We look for the strain along [0001] under uniaxial stress that gives InAlSb2 (R3m) a minimum direct gap of 0.752 eV, within 0.010 eV. Each run is an r2SCAN calculation in VASP. A separate method, PBE, was used earlier to relax the crystal structures. Runs were possible at a fixed set of settings only. These were -3, -2, -1 and 0 %.

At 0 %, the calculation gives 0.642 eV. With -1 %, the value is 0.714 eV. This setting comes next because the first run, at one end of the range, gave a value that was too low. Only one side was left to try. Right direction, too small a step. At -2 %, further on, the result is 0.778 eV. The best the search can offer is -2 %, with 0.778 eV. It is not within the tolerance. The target of 0.752 eV lies between the results for the neighbouring settings -2 % and -1 %. On a straight line between those results, it would be reached at about -1.6 %.